### Searching among sheets that contain gallium for a given band gap

Among 9 sheets that contain gallium, which one has a band gap equal to 1.477 eV, to within 0.050 eV? We answer this by calculating the band gap of candidates in turn, using AM05 in SIESTA.

For each candidate the mean nearest-neighbour distance has been calculated before, and the values are listed in the table.

```
candidate	mean nearest-neighbour distance (Å)
GaIn5Te5Se	2.74
GaIn5Te2Se4	2.66
Ga2SeS	2.42
Ga3SbTe6	2.68
GaIn5Se6	2.62
GaIn5Te6	2.77
Ga2BiSbTe6	2.78
GaBi2SbTe6	2.95
GaIn5Te4Se2	2.70
```

Among sheets that contain gallium, a larger mean nearest-neighbour distance has mostly gone with a smaller band gap in earlier results, and this guides which candidate to try.

Take GaIn5Te5Se first. Its calculated band gap is 1.242 eV. The target has not been reached, and so the next choice is GaIn5Te4Se2, with a smaller mean nearest-neighbour distance (2.70 Å). This gives 1.516 eV. This is the crystal that meets the target of 1.477 eV, and we stop after two runs.